Which strain along [0001] under uniaxial stress puts the mean nearest-neighbour distance of CrAgS2 (R3m) at 2.4116 Å, allowing 0.0008 Å either way? Runs with r2SCAN in VASP 6.6.1 provide the answer. Runs were possible at a fixed set of values, namely -2, -1, 0, +1 and +2 %.

A first run at 0 % returns 2.4083 Å. A known effect guides the next step: stretching a crystal usually moves its atoms apart. The value so far is too low. So the search moves to +2 %. That run gives 2.4160 Å. By a linear estimate, the target lies near +0.9 %. The next run uses the closest setting, +1 %. It returns 2.4120 Å. That is within the tolerance, so the search ends here.